Task: find which of 11 crystals of space group Cm has a Young's modulus of 64 GPa, within 1 GPa. Young's modulus is calculated one candidate at a time with Stillinger-Weber in LAMMPS. The mean nearest-neighbour distance of each candidate is known from earlier calculations and is listed below.

```
candidate      mean nearest-neighbour distance (Å)
Cd3HgTeS3                                   2.5632
Zn4TeSe2S                                   2.4337
Hg4TeS3                                     2.5681
Cd2Hg2SeS3                                  2.5441
Zn3CdHg4Te8                                 2.7108
Cd3Hg3Te3SeS2                               2.6151
Cd2Hg3Te3Se2                                2.6815
Cd4HgTe5                                    2.8018
Hg4TeSe2S                                   2.6085
ZnCd3Se4                                    2.5392
Zn2CdHgTe4                                  2.6790
```

In earlier results for crystals of space group Cm, the mean nearest-neighbour distance and the Young's modulus mostly move in opposite directions. A candidate with a larger mean nearest-neighbour distance is therefore expected to have a lower Young's modulus.

First run: Cd2Hg2SeS3, giving 78 GPa. The result is above target. Next is Cd3Hg3Te3SeS2, with a larger mean nearest-neighbour distance of 2.6151 Å, giving 54 GPa. A straight line through the last two results puts the target at a mean nearest-neighbour distance of about 2.5855 Å. Closest among those left is Hg4TeS3 (2.5681 Å), which gives 55 GPa. The value is too low. Cd3HgTeS3, whose mean nearest-neighbour distance is smaller at 2.5632 Å, gives 77 GPa. The search rule, applied to the data collected, narrows the required mean nearest-neighbour distance to between 2.5632 Å and 2.5681 Å. None of the candidates still untested lies inside these limits. Hg4TeS3 came closest, with 55 GPa. The search is therefore stopped without a crystal that meets the target of 64 GPa.